My aim is a crystal among 8 crystals that contain scandium with a band gap of 1.869 eV, give or take 0.200 eV. I run PBE calculations in VASP 6.6.1 for one candidate after another. Earlier calculations already provide the formation energy of each candidate. I list these values here.

| candidate | formation energy (eV/atom) |
|---|---|
| ScTi2N3 (Immm) | -1.786 |
| Y2Sc2BN5 (I4/mmm) | -1.152 |
| Sc3InO6 (R-3) | -3.017 |
| La5ScO9 (R3) | -3.426 |
| ScAl2GaSb4 (Cm) | -0.193 |
| ScBiO3 (Cm) | -2.287 |
| Sc2InNi2 (P4/mbm) | -0.532 |
| ScIn2N3 (Cc) | -0.483 |

Earlier results for crystals that contain scandium show that those with a higher formation energy mostly have a smaller band gap, and I used this to guide my choice.

Starting with Sc3InO6, I get 3.819 eV for the band gap. Above target, so the next candidate is ScTi2N3, with a higher formation energy of -1.786 eV/atom. It gives 0.000 eV. From a linear estimate over the last two runs, the formation energy should be about -2.388 eV/atom. The closest remaining candidate is ScBiO3 at -2.287 eV/atom, which gives 2.438 eV. At this stage I have no further candidate to try. According to my results and the rule behind the search, the formation energy of the wanted crystal should be between -2.287 eV/atom and -1.786 eV/atom, and none of the untried crystals lies there. The closest I reached was 2.438 eV, for ScBiO3.